### Screening crystals of space group Pm-3m by elastic constant C44

Among 9 crystals of space group Pm-3m, I search for an elastic constant C44 of 104.7 GPa within 6.0 GPa, using AM05 in VASP for one candidate after another. The volume per atom of each candidate is known from earlier calculations and is listed below.

```
candidate  volume per atom (Å³)
La3ZrO                   25.128
TaMo3C4                  10.295
Bi                       33.637
La3SnO                   24.882
TaV3C4                    9.397
Sn                       27.951
LaB6                     10.063
Sb                       28.720
CaB6                     10.081
```

My choice was guided by earlier results for crystals of space group Pm-3m. In these, a larger volume per atom mostly comes with a lower elastic constant C44. For Bi, the first candidate, I get 4.6 GPa. Too low, so next comes La3SnO with a smaller volume per atom of 24.882 Å³, giving 36.0 GPa. The last result falls short, so I turn to TaMo3C4, whose volume per atom of 10.295 Å³ is smaller. This gives 147.2 GPa. I am ending the search without a match. From the results so far and the rule that guided the search, the crystal I want should have a volume per atom between 10.295 Å³ and 24.882 Å³, but none of the untried candidates falls in that range. The closest result was that of TaMo3C4, at 147.2 GPa.